This part concerns Cs2NaAuCl6 (I4/mmm). Using PBE calculations in VASP 6.6.1, I search for the biaxial strain in the (110) plane at which its effective electron mass is 1.668 mₑ, give or take 0.020 mₑ. For this question I am limited to the settings -1.2, 0, +1.2 and +2.4 %, and I cannot place runs between them.

My first calculation was at 0 %. The result is 1.801 mₑ.

The result lies above the target. To find out which way to go, I added a run at +2.4 %, with a result of 2.036 mₑ.

A straight line through the last two runs reaches the target at about −1.4 %. The nearest available setting is −1.2 %, which gives 1.668 mₑ.

This meets the target within the tolerance, so I concluded the search after three runs.